# Finding the share of Si replaced by Ge at which Si2SnC3 (P3m1) reaches a target mean nearest-neighbour distance

For Si2SnC3 (P3m1), we look for the share of Si replaced by Ge that brings the mean nearest-neighbour distance to 1.9266 Å, within 0.0030 Å. The runs are done with PBEsol in VASP 6.6.1. Runs can only be done at 0, 16.7, 50, 83.3 and 100 %. Nothing in between is available.

A first run at 83.3 % gives a value of 1.9791 Å. The value is above the target. To find the direction, a second run is made at 50 %, giving 1.9459 Å.

A straight line through the last two runs reaches the target at about 31 %. The nearest available setting is 16.7 %, which gives 1.9248 Å. This meets the tolerance, which ends the search after three runs.